**Finding a crystal with a chosen minimum direct gap among crystals that contain tin**

Which of 12 crystals that contain tin has a minimum direct gap of 6.6 eV, within 0.1 eV? The minimum direct gap is calculated with r2SCAN in GPAW 26.7.0, one candidate at a time.

From earlier calculations we already know the formation energy of every candidate. These values are collected in the following table.

| candidate | formation energy (eV/atom) |
|---|---|
| ZrSnSe4 (I-4) | -0.79 |
| Ge6Sn2TeSe7 (Pm) | -0.21 |
| Si2Ge2SnC (Imm2) | 0.18 |
| ZnCdSn4O10 (Amm2) | -1.69 |
| HfSi2SnO8 (Imm2) | -2.65 |
| SiSn2 (Imm2) | 0.11 |
| HfPtSn2Se8 (C2/m) | -0.67 |
| KScSn2O6 (Amm2) | -2.18 |
| K2GeSnI6 (Pm) | -1.07 |
| ZrSnPb2O6 (P4/mmm) | -2.13 |
| Cd4SiSnO8 (P2/m) | -1.67 |
| Rb2SnF6 (Fm-3m) | -2.98 |

For crystals that contain tin, earlier results suggest that the minimum direct gap tends to be smaller when the formation energy is higher. We let this guide the search.

Starting with ZnCdSn4O10, we find a minimum direct gap of 1.5 eV.

Since the value is too low, we look for a lower formation energy. Rb2SnF6, at -2.98 eV/atom, gives 6.6 eV.

Since this crystal meets the target, the search is finished after two runs.